## Determination of the biaxial strain in the (001) plane that sets the mean nearest-neighbour distance of Cr4AlCuS8 (F-43m)

For Cr4AlCuS8 (F-43m), the biaxial strain in the (001) plane is varied until the mean nearest-neighbour distance equals 2.331 Å within 0.001 Å. Each run uses PBE in Quantum ESPRESSO 7.5. Only the settings -1.5, -0.75, 0, +0.75 and +1.5 % are accessible to the calculations.

Starting point: 0 %, with a result of 2.321 Å.

So far the result is too low. It is known that stretching a crystal usually moves its atoms apart. The next setting is therefore +0.75 %, and it yields 2.326 Å.

A straight line through the two latest results gives about +1.50 %. The nearest setting that can be used is +1.5 %. It gives 2.331 Å.

The result matches 2.331 Å within the tolerance. The search ends here.

The following table records each run in the sequence in which it was performed.

| strain (%) | mean nearest-neighbour distance (Å) |
|---|---|
| 0 | 2.321 |
| 0.75 | 2.326 |
| 1.5 | 2.331 |